At which pressure does the band gap of LiCuCl2 (R-3m) come to 2.26 eV, within 0.04 eV? We settle this by calculations with LDA in FLEUR MaX-R8.1. The geometries used here come from an earlier relaxation with r2SCAN. Calculations are available only at the following settings: 0, 3, 6, 9 and 12 GPa.

At 0 GPa, the first run gives 1.77 eV. The opening run was placed at the edge of the range of settings. Its result fell short of the target, which leaves only the settings on one side to explore. Moving to 6 GPa gives 2.24 eV. The result lies within the tolerance of the target value, so no further runs are needed.